**Finding a crystal with a chosen density among crystals of space group Pmmm that contain sulfur**

Among 16 crystals of space group Pmmm that contain sulfur, we want the one that reaches a density of 8.1 g/cm³, within 0.2 g/cm³. We compute the density with SevenNet-l3i5 in SevenNet, one crystal after another.

For each candidate, the mean atomic mass is already known. Here it is:

| candidate | mean atomic mass (u) |
|---|---|
| NiPtS2 | 79 |
| Sc2ZrAs2S2 | 56 |
| Cd2Sn2TeS3 | 86 |
| Pb4SeS3 | 125 |
| TaNbVMoS8 | 56 |
| NbV2MoS8 | 46 |
| Cd3CS | 76 |
| Zn2Cd2TeS3 | 72 |
| In2Pt10CS | 159 |
| Mg2Cd2TeS3 | 62 |
| CaCuSO | 38 |
| Mg2Sn2Te3S | 88 |
| Ge3SnS4 | 58 |
| Cd2Ge2TeS3 | 74 |
| Cd3Hg3Te5S | 134 |
| Ta2NbMoS8 | 67 |

Earlier results for crystals of space group Pmmm that contain sulfur show that those with a higher mean atomic mass mostly have a higher density. We use that to pick which candidate to try. We start with Ge3SnS4, and its density comes out at 4.5 g/cm³. The result is below the target, so we go for a higher mean atomic mass. With Cd2Sn2TeS3, at 86 u, we get 5.8 g/cm³. If we draw a straight line through the last two points, the target sits near a mean atomic mass of 136 u. The closest remaining candidate is Cd3Hg3Te5S, at 134 u, and it gives 8.0 g/cm³. Cd3Hg3Te5S gives 8.0 g/cm³, which meets the target of 8.1 g/cm³ after three runs.